The c-axis Drude plasma energy of TiAl (P4/mmm) as a function of biaxial strain in the (001) plane: locating the target

For TiAl (P4/mmm), we are looking for the biaxial strain in the (001) plane that gives a c-axis Drude plasma energy of 4.433 eV within 0.010 eV. Each run is an r2SCAN calculation in the unnamed plane-wave code. For now, the set of settings we can run is limited to -1.5, 0, +1.5 and +3 %.

We started at 0 % and got 4.588 eV.

That is too high, and one run doesn't tell us which way to go, so we tried +3 % next. It gives 4.432 eV.

We are now within the tolerance of the target, so no further runs are needed. In total the search took two runs.